# Solving for biaxial strain in the (010) plane at a prescribed mean nearest-neighbour distance of Ba3Al2Si2 (Immm)

We seek the biaxial strain in the (010) plane that brings the mean nearest-neighbour distance of Ba3Al2Si2 (Immm) to 2.938 Å, within 0.003 Å, using PBEsol calculations in VASP. Restriction: the setting is limited to 0, +1, +2 and +3 %.

The first run is at 0 % and gives 2.931 Å. The value so far is too low. Since stretching a crystal usually moves its atoms apart, the next setting is +2 %, on the side this indicates. It gives 2.957 Å. A straight line through the last two runs reaches the target at about +0.5 %. The nearest available setting is +1 %, which gives 2.944 Å. Between 0 % and +1 % there is no further setting, and the target of 2.938 Å lies between their results. Neither result is within the tolerance. The best available is +1 %, which gives 2.944 Å. Interpolating linearly gives an estimate of about +0.5 % for the target.